### Finding the biaxial strain in the (001) plane that gives VAl3 (I4/mmm) a target mean nearest-neighbour distance

We look for the biaxial strain in the (001) plane at which VAl3 (I4/mmm) has a mean nearest-neighbour distance of 2.746 Å, within 0.005 Å, using PET-MAD-S 1.6 calculations in UPET. Calculations are available only at the following settings: 0, +1.2, +2.4 and +3.6 %.

The first run, at 0 %, gives 2.648 Å. So far the result is too low. It is known that stretching a crystal usually moves its atoms apart. The search therefore continues with +1.2 % and obtains 2.680 Å.

From the last two runs, a linear estimate gives about +3.7 %. The closest available setting, +3.6 %, yields 2.743 Å. Here the result meets the tolerance, and the search ends.